# A worked search through crystals that contain selenium for a given minimum direct gap

The question is which of 12 crystals that contain selenium has a minimum direct gap of 1.599 eV, within 0.080 eV. It is answered by calculating the minimum direct gap of the candidates one by one, with LDA (VWN) in FLEUR. The structures were not relaxed in these calculations. They had already been relaxed with PBEsol. The following table lists the mean atomic mass of each candidate, which is already known.

```json
[
  {"candidate": "RbLaSe2 (R-3m)", "mean atomic mass (u)": 95.6},
  {"candidate": "MgCdSeS (Pmm2)", "mean atomic mass (u)": 61.9},
  {"candidate": "Li6SeS2 (I4/mmm)", "mean atomic mass (u)": 20.5},
  {"candidate": "Zn2SeS (Cm)", "mean atomic mass (u)": 60.4},
  {"candidate": "Ca5Se4O (I4/mmm)", "mean atomic mass (u)": 53.2},
  {"candidate": "Zn2SeS (R3m)", "mean atomic mass (u)": 60.4},
  {"candidate": "MgCdSe2 (P3m1)", "mean atomic mass (u)": 73.7},
  {"candidate": "Ge3TeSeS (I4mm)", "mean atomic mass (u)": 76.1},
  {"candidate": "Mg3CdSe2S2 (Cmm2)", "mean atomic mass (u)": 50.9},
  {"candidate": "Pb3TeSeS (I4mm)", "mean atomic mass (u)": 143.4},
  {"candidate": "ZnCd5Se6 (R3)", "mean atomic mass (u)": 91.8},
  {"candidate": "Ca2TeSe (P4/nmm)", "mean atomic mass (u)": 71.7}
]
```

Earlier results for crystals that contain selenium show that those with a higher mean atomic mass mostly have a smaller minimum direct gap. This is used to guide the choice of the next candidate. The first candidate is MgCdSeS, for which a minimum direct gap of 1.463 eV is obtained. A lower mean atomic mass should bring the value up, so Zn2SeS (Cm) is chosen, with 60.4 u. Its result is 1.445 eV. The rule of thumb does not hold for Zn2SeS (Cm): its result has moved away from the target. Other factors besides mean atomic mass must play a part, and the search is continued. A lower mean atomic mass should bring the value up, so Ca5Se4O is chosen, with 53.2 u. Its result is 1.584 eV. Since the result is close enough to the target, 1.599 eV, this crystal is taken as the answer.